Which of the crystals that contain phosphorus has the volume per atom we want

Here there are 11 crystals that contain phosphorus, and the goal is the one whose volume per atom comes to 15.745 Å³, within 0.700 Å³. Each candidate is calculated separately with PET-OMAD-S, using UPET 0.3.1.

To guide the choice, this is the mean atomic mass of every candidate, already known:

```
candidate,mean atomic mass (u)
BaSrPd4P4 (C2/m),77.45
Al3In3AsP5 (P1),54.60
B4AsPN2 (P-42m),22.14
Al2PN (R-3m),24.74
SbPO5 (C2/c),33.25
La4PN3 (Pm-3m),78.58
Al3As2P (Cm),43.63
Al4AsPS3 (P-6m2),34.44
ZnPbAsP (P3m1),94.62
BaCd2AsP (P4mm),93.61
GaSb3As3P (R3m),86.34
```

So, going by earlier results for crystals that contain phosphorus, a higher mean atomic mass mostly means a larger volume per atom, and that is how the candidate is chosen. We start with BaCd2AsP, and its volume per atom comes out as 29.032 Å³. We're above the target, so we pick Al3As2P, whose mean atomic mass of 43.63 u is lower. That gives 22.034 Å³. The result is too high, so a crystal with a lower mean atomic mass comes next: B4AsPN2, with a mean atomic mass of 22.14 u. It gives 9.061 Å³. A straight line through the last two results puts the target at a mean atomic mass of about 33.21 u. Among the candidates left, SbPO5 comes nearest with 33.25 u, and it gives 12.630 Å³. Drawing a straight line through the last two points, the target should sit near a mean atomic mass of 42.95 u. The closest remaining candidate is Al4AsPS3, at 34.44 u, which gives 19.115 Å³. If you put the results up on the board next to the rule that guided the search, they say the mean atomic mass of the crystal we are looking for ought to lie between 33.25 u and 34.44 u. When we check the candidates we have not tried yet, though, none of them lands in that range. The nearest result was 12.630 Å³, which came from SbPO5.